Among 11 crystals that contain oxygen, we want one whose density comes to 6.56 g/cm³, within 0.10 g/cm³. Calculations run one candidate at a time with PET-OMat-S in UPET 0.3.1. Below is the mean atomic mass for all candidates, known before the search starts.

```
candidate           mean atomic mass (u)
La2ScFeO6 (R-3)                    47.46
LiNbO3 (P2_1/c)                    29.57
LiNbFeO4 (Imma)                    31.38
NbWO5 (I4mm)                       50.96
BaSrNb2O6 (P4/mmm)                 50.68
SrEuO2 (Pm)                        67.89
ZrTiPb2O6 (Pmm2)                   64.95
Y2AlRuO6 (Fm-3m)                   40.19
YV3O6 (R3)                         33.77
BaZr2PbO6 (Pmm2)                   62.30
LaYO3 (P-3m1)                      55.16
```

In earlier results for crystals that contain oxygen, the ones whose mean atomic mass is higher mostly have a density that is higher, so the mean atomic mass is a useful guide here.

1. The first candidate is NbWO5, and its density comes out as 4.39 g/cm³.
2. Too low a value calls for a higher mean atomic mass. The candidate SrEuO2, with 67.89 u, is calculated next and gives 6.62 g/cm³.

So this is the one, and no further candidates need checking.